Among 9 films with (010) faces I want to find one with an ionisation energy of 6.90 eV, within 0.10 eV. The ionisation energy is computed with PBE in GPAW for one candidate after another.

Here is the band gap of each candidate, as found in earlier calculations.

```json
[
  {"candidate": "Ca4TeCI2(010)", "crystal structure": "C2/m", "film": "10.4 Å", "band gap (eV)": 0.5},
  {"candidate": "Cd2SnO4(010)", "crystal structure": "Pbam", "film": "5.1 Å", "band gap (eV)": 0.9},
  {"candidate": "ZnCdO2(010)", "crystal structure": "Pmc2_1", "film": "12.1 Å", "band gap (eV)": 0.5},
  {"candidate": "ZrHfO4(010)", "crystal structure": "Pc", "film": "15.2 Å", "band gap (eV)": 3.4},
  {"candidate": "HfO2(010)", "crystal structure": "Pca2_1", "film": "15.1 Å", "band gap (eV)": 3.6},
  {"candidate": "NbAlO4(010)", "crystal structure": "Cmmm", "film": "13.2 Å", "band gap (eV)": 1.7},
  {"candidate": "Sc2AlIn2N5(010)", "crystal structure": "Imm2", "film": "9.2 Å", "band gap (eV)": 1.0},
  {"candidate": "AlGaSbAs(010)", "crystal structure": "Cm", "film": "10.5 Å", "band gap (eV)": 0.9},
  {"candidate": "TaVO5(010)", "crystal structure": "P2_1/m", "film": "3.7 Å", "band gap (eV)": 1.9}
]
```

For films with (010) faces, I know from earlier results that the ionisation energy mostly rises with the band gap. Where I need a higher ionisation energy, I pick a candidate whose band gap is larger. For Ca4TeCI2(010), the first candidate, I find 2.89 eV. The value falls short, so I look for a larger band gap and pick HfO2(010), at 3.6 eV. Its result is 7.03 eV. Drawing a straight line through the two latest points, I expect the target at a band gap of about 3.5 eV. I take ZrHfO4(010), at 3.4 eV, the nearest one left, and obtain 7.01 eV. Too high, then. I move to TaVO5(010), whose band gap is smaller at 1.9 eV, and get 6.94 eV. That meets the target 6.90 eV within the tolerance, so the search ends with this crystal.